## Tuning the minimum direct gap of Ga2AsP (R3m) by pressure

Runs with LDA in CP2K are used to find the pressure at which Ga2AsP (R3m) reaches a minimum direct gap of 0.96 eV. A deviation of up to 0.01 eV is accepted. Calculations can be done for 0, 0.5, 1, 1.5 and 2 GPa and for no other setting.

The search begins with a run at 1 GPa, which gives 0.99 eV. The value is above the target. The direction is not yet known, so a second run follows at 2 GPa. It gives 1.06 eV. A straight line through the last two runs reaches the target at about 0.57 GPa. The nearest available setting is 0.5 GPa. It gives 0.96 eV. This result meets the target. The search stops after three runs.

The table gives each run in the sequence in which it was done.

| pressure (GPa) | minimum direct gap (eV) |
|---|---|
| 1 | 0.99 |
| 2 | 1.06 |
| 0.5 | 0.96 |